Question: at what share of K replaced by Cs is the mean nearest-neighbour distance of KS (P-62m) equal to 2.6519 Å, within 0.0050 Å? Method: PET-OMAD-S calculations with UPET 0.3.1. The choice is limited to 0, 16.7, 50 and 83.3 %, the only settings at which runs can be made.

We start at 0 % and get 2.6384 Å.

The first result, taken at an end of the range, was too low. That leaves settings on one side only, so we go on with 16.7 %, which yields 2.6531 Å.

The result is within the tolerance, so no more runs are needed. The search took two runs.